Screening of crystals of space group P-3m1 that contain iodine for density

The objective is to find, among 9 crystals of space group P-3m1 that contain iodine, a crystal whose density is 4.63 g/cm³ within 0.09 g/cm³. Each candidate is calculated separately with PET-MAD-S 1.6 in UPET.

Known values of the mean atomic mass for the candidates are as follows.

```
candidate	mean atomic mass (u)
K2AgI3	94.46
Na3ICl2	44.46
SrHfI2	129.98
KAgI2	100.19
Cs2TiWI6	125.89
Na3I2Cl	59.70
CsTlI2	147.77
Cs2NaI3	111.58
RbAgI2	111.78
```

Within crystals of space group P-3m1 that contain iodine, earlier results show a higher density for most of those with a higher mean atomic mass. This serves as a guide in choosing among the candidates.

For Na3ICl2, the first candidate, the calculated density is 2.90 g/cm³. To raise the result, the next crystal has a higher mean atomic mass: K2AgI3, at 94.46 u. Its calculation gives 4.13 g/cm³. A linear estimate from the last two results places the target near a mean atomic mass of 114.79 u. The closest remaining candidate is RbAgI2, at 111.78 u. Its result is 4.99 g/cm³. Using a linear estimate from the last two results, the target corresponds to a mean atomic mass of about 104.53 u. KAgI2 is closest with 100.19 u, and its calculation yields 4.73 g/cm³. The search is closed without a match. Based on the results obtained and the rule used to guide the search, the desired crystal should have a mean atomic mass between 94.46 u and 100.19 u, but none of the remaining candidates falls in that range. The closest result was that of KAgI2, at 4.73 g/cm³.